This search goes through 9 crystals that contain zirconium until one reaches a Fermi velocity of 10.276 ×10⁵ m/s within 0.100 ×10⁵ m/s. Calculations use PBE+SOC in FLEUR, one candidate at a time. The geometries used here were relaxed with PBEsol in a separate step. Known values of the mean atomic mass for the candidates:

| candidate | structure | mean atomic mass (u) |
|---|---|---|
| ZrHfCN | P4/mmm | 74 |
| ZrHfSiC | P4/mmm | 77 |
| ZrRu | CsCl type | 96 |
| ZrS | P4/nmm | 62 |
| ZrHfCO | P4/mmm | 74 |
| ZrAg | P4/nmm | 100 |
| ZrN | rock salt | 53 |
| ZrCu | P4/nmm | 77 |
| ZrHfAsC | P4/mmm | 89 |

The choice of candidate follows a trend seen in earlier results for crystals that contain zirconium: a higher mean atomic mass mostly comes with a lower Fermi velocity.

We start with ZrCu. Its Fermi velocity comes out as 4.721 ×10⁵ m/s.

The result is below the target. We move to a lower mean atomic mass and try ZrN (53 u), which gives 10.229 ×10⁵ m/s.

The search therefore ends here, with this crystal as the one sought.